## Search for a target net spin moment per atom among films that contain nickel

The search covers 14 films that contain nickel, with the goal of a net spin moment per atom of 1.212 μB to within 0.070 μB. Candidates are calculated one by one with LDA (VWN) as implemented in FLEUR. Structural relaxation was done separately, with PBEsol, before the properties were calculated. For each candidate, the density of states near the Fermi level has already been calculated. These values are given in the table that follows.

| candidate | crystal structure | film | DOS within 0.2 eV of the Fermi level (states/eV per atom) |
|---|---|---|---|
| CoNi(110) | P4/mmm | 5.2 Å | 1.64 |
| FeNi(001) | – | 8 Å, Fe at the surface | 0.96 |
| Co3NiPd(001) | – | 8 Å, Ni at the surface | 1.40 |
| Co3Ni(001) | – | 14 Å, Ni at the surface | 1.25 |
| FeNi2Ru(001) | – | 9 Å, Ru at the surface | 1.43 |
| NiPd(100) | – | 13 Å, Pd at the surface | 1.69 |
| MnFeNi2(001) | – | 8 Å, Mn at the surface | 1.05 |
| Fe7Ni2(111) | – | 7 Å, Ni at the surface | 1.31 |
| Ni3AuPd2(100) | – | 13 Å, Au at the surface | 1.53 |
| FeNi2Pt(110) | Pmmm | 8.4 Å | 1.15 |
| Co4Ni(001) | Immm | 18.3 Å | 1.19 |
| Ni2Ag3Pt3(111) | – | 9 Å, Pt at the surface | 1.25 |
| CoNiPt2(110) | Pmmm | 8.6 Å | 1.26 |
| NiPt2Ir(010) | – | 8 Å, Ni at the surface | 1.46 |

The choice is guided by earlier results for films that contain nickel, in which a higher density of states near the Fermi level was mostly accompanied by a smaller net spin moment per atom.

The first calculation is made for Fe7Ni2(111) and yields 2.037 μB. The value exceeds the target. The next choice is Ni3AuPd2(100), which has a higher density of states near the Fermi level of 1.53 states/eV per atom, and the calculation gives 0.439 μB. A linear estimate from the last two results suggests a density of states near the Fermi level of roughly 1.42 states/eV per atom. The closest remaining candidate is FeNi2Ru(001) (1.43 states/eV per atom), which yields 1.045 μB. A straight line fitted to the previous two results reaches the target at a density of states near the Fermi level of about 1.40 states/eV per atom. Of those not yet calculated, Co3NiPd(001) (1.40 states/eV per atom) comes nearest and yields 1.281 μB. This crystal meets the target of 1.212 μB within the tolerance, and the search ends after four runs.